## Choice of the biaxial strain in the (0001) plane for a wanted minimum direct gap in AlGa2InO6 (R3)

The task is set for AlGa2InO6 (R3). At which biaxial strain in the (0001) plane does its minimum direct gap come to 4.973 eV, within 0.020 eV? Calculations with GLLB-SC in GPAW are used to answer this. The crystal structures were relaxed beforehand with PBE. This is a different method. Calculations can be carried out at -3, -2, -1 and 0 %, and at no other settings.

A first run at 0 % gives 4.643 eV. Too low a value was returned by the first run. That run had been made at an extreme setting. For this reason the remaining candidates all lie on one side, and -1 % is taken next. The result is 4.776 eV.

The target is approached but not reached. A run further on, at -2 %, gives 4.888 eV. The last two runs are joined by a straight line. It meets the target at about -2.8 %. At -3 %, the nearest setting, 4.975 eV is found. This lies within the tolerance of the target. The search is finished after four runs.